The question is which biaxial strain in the (001) plane gives SiGeSn2O8 (P2/m) a minimum direct gap of 1.91 eV, within 0.03 eV. Runs at several settings with PBEsol in VASP answer it. For reference, the available settings are -3, -2, -1 and 0 %, and no others.

A first run is made at −2 %. The result is 1.73 eV.
With the value too low and only one point so far, we add a run at 0 %, which gives 1.43 eV.
The last two points define a straight line that meets the target at about −3.2 %. At −3 %, the closest available setting, the value is 1.93 eV.
With this, the target of 1.91 eV is reached within the tolerance, and no further runs are needed.